Determination of the pressure at which AlGa2In3AsN5 (P3m1) attains a target density

The question addressed was at which pressure the density of AlGa2In3AsN5 (P3m1) attains 6.276 g/cm³, within 0.020 g/cm³. It was answered by PET-OMAD-S+D3(BJ) calculations performed with UPET. The accessible settings are restricted to 0, 2, 4 and 8 GPa, and no runs are possible at any other value.

A first calculation was made at 0 GPa, yielding 6.196 g/cm³. So far the result is too low. It is known that pressure raises the density. Accordingly, 4 GPa is chosen as the next setting, and 6.378 g/cm³ is obtained. A linear estimate from the two most recent runs gives about 1.8 GPa. Since 2 GPa is the nearest available setting, it was used. The result was 6.290 g/cm³. The target of 6.276 g/cm³ is thus met within the tolerance, and the search is ended after three runs.